Exercise: at which biaxial strain in the (111) plane does the mean nearest-neighbour distance of LiHgP (half-Heusler) reach 2.651 Å, within 0.001 Å? Calculations with PBE in GPAW answer this. The search is restricted to 0, +1, +2 and +3 %, since no other settings can be run.

At 0 %, the first run gives 2.672 Å. An end setting was used first and its value is too high. Only one side is left to search, and +2 % comes next, with 2.658 Å. The last two runs, joined by a straight line, meet the target at about +3.0 %. At +3 %, the nearest setting, the result is 2.651 Å. The result meets the target 2.651 Å within the tolerance, so no further run is needed.

For reference, all runs of this exercise are tabulated below in the order performed.

```
strain (%)	mean nearest-neighbour distance (Å)
0	2.672
2	2.658
3	2.651
```